Finding the biaxial strain in the (001) plane at which MgAlMo4 (C2/m) reaches a target volume per atom

At which biaxial strain in the (001) plane does the volume per atom of MgAlMo4 (C2/m) reach 15.93 Å³, within 0.04 Å³? I answer this with PET-OMat-S calculations in UPET 0.3.1. Runs are available at -2.4, -1.2, 0, +1.2 and +2.4 % and at no other settings.

At +1.2 %, the result is 16.46 Å³. The value so far is too high. Since stretching a crystal usually gives it more volume, I moved to -1.2 %, which gives 16.05 Å³. A straight line through the last two runs reaches the target at about -1.9 %. The nearest available setting is -2.4 %, which gives 15.86 Å³. The search ends without a match. Results for -2.4 % and -1.2 %, adjacent settings, fall on either side of 15.93 Å³, and both are outside the tolerance. -2.4 % comes closest at 15.86 Å³. Interpolating linearly between them, I estimate the target setting at about -2.0 %.